## Search over the biaxial strain in the (0001) plane for a target volume per atom of AlGaInP3 (P3m1)

At which biaxial strain in the (0001) plane does the volume per atom of AlGaInP3 (P3m1) come to 21.750 Å³, within 0.070 Å³? This is determined with r2SCAN in the unnamed plane-wave code. Calculations are available for -2, -1, 0, +1 and +2 % only.

The first calculation, at +1 %, results in 22.457 Å³. So far the value is too high. -1 % is tried next, since stretching a crystal usually gives it more volume. It gives 21.792 Å³. With this, the tolerance is satisfied. In total, two runs were made.